Identifying a crystal with a prescribed mean nearest-neighbour distance among crystals that contain hydrogen

Among 12 crystals that contain hydrogen, one with a mean nearest-neighbour distance of 1.20 Å within 0.01 Å is sought. Candidates are calculated one after the other with HSE06+D3 using VASP.

Each candidate is listed below together with its mean atomic mass, which is already known.

```
candidate,structure,mean atomic mass (u)
HC5SIO,P2_1/c,26.22
H2C7S6,P-1,18.56
H3C5,P2_1/c,7.88
H5SeC9ClO,P-1,14.33
SnH22C16Br6N2F2,P-1,17.93
H6C8O,P2_1,7.88
H4C9N2O,C2/m,9.76
GeH9C3Cl,P2_1/m,10.94
H15C14SO,P-1,7.46
HgH6C2,P2_1/c,25.63
TeH5C9ClO,P-1,17.19
MoH3F3,R3m,22.28
```

As earlier results for crystals that contain hydrogen show, those with a higher mean atomic mass mostly have a larger mean nearest-neighbour distance as well, and this relationship informs the order in which candidates are examined.

The first candidate is H6C8O, with a mean nearest-neighbour distance of 1.17 Å. This value is too low, so a crystal with a higher mean atomic mass is considered next: H4C9N2O, whose mean atomic mass is 9.76 u. It gives 1.20 Å. The result matches the target of 1.20 Å within the tolerance, so this crystal is identified as the one sought.